Using FLEUR with PW91, we search for the strain along [010] under uniaxial stress giving Y4AsClO4 (P2/m) a minimum direct gap of 1.37 eV, within 0.01 eV. Geometries were relaxed with r2SCAN before the runs reported here. Runs can only be done at -1, -0.5, 0, +0.5 and +1 %.

The first run, at 0 %, gives 1.30 eV. The value is below the target. With only one point, the direction is unclear, so we try -0.5 % and get 1.26 eV.

From a straight line through the two latest results, the target should lie near +0.88 %. The closest setting, +1 %, gives 1.37 eV. Since this falls within the tolerance, no further run is needed.